**Searching over the biaxial strain in the (0001) plane for a wanted strain normal to the plane in MgZn5O6 (R3)**

At which biaxial strain in the (0001) plane does the strain normal to the plane of MgZn5O6 (R3) reach 0.947 %, within 0.200 %? Calculations with PBE in VASP should answer this. Only a fixed set of settings can be run here: -2, -1, +1 and +2 %.

At −2 %, the result is 1.836 %. The value so far is too high. Since a crystal that is stretched in a plane usually gets thinner across it, the next setting to try is −1 %. It gives 0.927 %. Close enough to the target of 0.947 %. The search ends after two runs.